Adjusting biaxial strain in the (010) plane to reach a chosen effective hole mass in SiGe3O8 (P2/m)

For SiGe3O8 (P2/m), the effective hole mass depends on the biaxial strain in the (010) plane. Runs with PBE+D3(BJ) in VASP find the biaxial strain in the (010) plane that gives 1.40 mₑ, within 0.01 mₑ. These calculations start from structures relaxed with another method, PBEsol. The choice of setting is limited to 0, +0.8, +1.6 and +2.4 %.

The search starts at 0 %. The result is 1.29 mₑ. Run 1 was at an end of the available range. The value was too low. The search continues on the one remaining side. Setting +0.8 % gives 1.31 mₑ. The direction was right. The next run is at +1.6 %, further along. Result: 1.34 mₑ. The value moved toward the target but did not reach it. So the run at +2.4 % goes further. It gives 1.40 mₑ. The result is close enough to the target. No further run is needed.